Out of 8 crystals of space group P3m1, the aim was to find one with a density of 5.2 g/cm³, allowing 0.2 g/cm³. Candidates were calculated one after another with PBEsol in VASP. The known mean atomic mass of each candidate is given below.

```
candidate	mean atomic mass (u)
Ta2NbMoC2	96
Al3CuAg	50
Al4Ni3Cu3Ag2	58
AlIn3As4	84
Ti3GeO8	29
Mg4SiGeO8	23
BeSnS2	48
YAl3N4	28
```

Among crystals of space group P3m1, earlier results showed that the density was mostly higher where the mean atomic mass was higher. The search followed this trend.

We began with Ti3GeO8 and obtained 2.0 g/cm³. The last value fell short of the target, so Al4Ni3Cu3Ag2, with its higher mean atomic mass of 58 u, was calculated next, giving 7.4 g/cm³. Treating the last two results as lying on a straight line suggested a mean atomic mass of about 46 u, so BeSnS2, with 48 u, was calculated next, yielding 3.7 g/cm³. Drawing a straight line through the last two results, we estimated that the target lay at a mean atomic mass of about 52 u. The closest remaining candidate was Al3CuAg (50 u), which gave 5.2 g/cm³. The value was close enough to 5.2 g/cm³, and the search stopped with this crystal.